12 crystals that contain arsenic. Looking for an estimated Vickers hardness of 4.7 GPa (within 0.2 GPa). One calculation per candidate, PBEsol in VASP 6.6.1. The table lists the formation energy for each candidate. These values come from earlier calculations.

| candidate | structure | formation energy (eV/atom) |
|---|---|---|
| AlIn2As2P | Imm2 | -0.28 |
| In6As5P | P3m1 | -0.19 |
| In4SbAs2P | P-42m | -0.14 |
| In2BAsP2 | P3m1 | 0.16 |
| GaIn2SbAs2 | Cm | -0.16 |
| AlGaIn2As2P2 | Fmm2 | -0.29 |
| Al3As2P | Cmc2_1 | -0.48 |
| GaB2SbAs2 | I-4m2 | 0.15 |
| Ga4AsP3 | I-42m | -0.38 |
| Al2GaInSb3As | Pm | -0.13 |
| AlIn4As2P3 | R3m | -0.24 |
| Al4SbAs3 | Amm2 | -0.33 |

Among crystals that contain arsenic, earlier results link a higher formation energy to a lower estimated Vickers hardness in most cases. The choice follows this. Began with In6As5P, which gives 4.0 GPa. This is below the target, so a crystal with a lower formation energy is next: AlIn2As2P, with -0.28 eV/atom. It gives 4.9 GPa. This is the one. We stop here.